We sought the crystal among 12 crystals that contain aluminium whose minimum optical phonon frequency is 135.70 cm⁻¹, within 4.00 cm⁻¹. The minimum optical phonon frequency was calculated for one candidate at a time with r2SCAN in the unnamed plane-wave code.

Previous calculations give the volume per atom of all candidates. They are summarised in the table that follows.

\begin{tabular}{lrr}
\hline
candidate & structure & volume per atom (Å³) \\
\hline
Al3InSe4 & Pm-3m & 21.6 \\
ScAl3Ga2N6 & P3m1 & 11.4 \\
AlGa3In2Sb6 & P3m1 & 31.1 \\
AlCuSe2 & P6\_3/mmc & 22.0 \\
AlGaPN & R3m & 15.3 \\
ScAl3N4 & Pm-3m & 9.2 \\
ZnAl2Se4 & I-4 & 24.2 \\
Al4GaAsP4 & R3m & 20.9 \\
AlGa4N5 & I-4m2 & 11.2 \\
Al3Ag2 & P-3m1 & 17.6 \\
ZrAl6W & P4/mmm & 16.0 \\
Al5InP6 & Pmm2 & 21.3 \\
\hline
\end{tabular}

Among crystals that contain aluminium, a larger volume per atom mostly goes with a lower minimum optical phonon frequency, according to earlier results. We use this to guide the search. Al4GaAsP4 was calculated first and gave a minimum optical phonon frequency of 60.79 cm⁻¹. With the result below the target, we turned to ZrAl6W, whose volume per atom of 16.0 Å³ is smaller. It yielded 124.83 cm⁻¹. The last two results define a straight line that reaches the target at a volume per atom of about 15.2 Å³. The nearest remaining candidate, AlGaPN with 15.3 Å³, gave 132.67 cm⁻¹. It is therefore the crystal that was looked for. The search required three runs.